Which of 10 point defects in crystals that contain arsenic has a change in volume per atom of 1.02 %, within 0.09 %? We calculate change in volume per atom for one candidate at a time, at the GFN1-xTB level with tblite. The table below lists the distance to the site's neighbours of each candidate, known from earlier calculations.

| candidate | crystal structure | defect | mean distance to neighbours (Å) |
|---|---|---|---|
| Al2Ga3As5 | Imm2 | Hg-doped, cell of 30 atoms | 2.6912 |
| Al6As5P | Cm | Ga-doped, cell of 36 atoms | 2.4810 |
| Al5GaAs2P4 | Cm | 8.33% C | 2.1011 |
| Al2Ga4As3P3 | Pm | Sn-doped, cell of 24 atoms | 2.5872 |
| Ga5InBAs7 | R3m | Sn-doped, cell of 56 atoms | 2.5576 |
| Al3Ga4As7 | C2 | Zn-doped, cell of 28 atoms | 2.5530 |
| Ga4SbAsP2 | R3m | Se-doped, cell of 32 atoms | 2.5846 |
| Ga3As2P | P3m1 | Se-doped, +0.5% biaxial strain in the (0001) plane, cell of 24 atoms | 2.5791 |
| Ga2InAs2P | P3m1 | 25% S | 2.5890 |
| Al3As2P | Cm | Mg-doped, cell of 36 atoms | 2.4999 |

Guided by earlier results for point defects in crystals that contain arsenic, in which a larger distance to the site's neighbours mostly accompanies a larger change in volume per atom, the search picks candidates accordingly.

1. We begin with Zn-doped Al3Ga4As7, obtaining 0.19 %.
2. Since the value is too low, Hg-doped Al2Ga3As5 is tried next, having a larger distance to the site's neighbours of 2.6912 Å. It yields 1.39 %.
3. Following a straight line through the last two results points to a distance to the site's neighbours of roughly 2.6486 Å. The nearest candidate, Ga2InAs2P with 25% S with 2.5890 Å, gives 0.55 %.

Combining the completed calculations with the search criterion places the distance to the site's neighbours of the sought crystal between 2.5890 Å and 2.6912 Å. None of the untested candidates lies within this window. Among the crystals computed so far, Hg-doped Al2Ga3As5 came closest, with 1.39 %.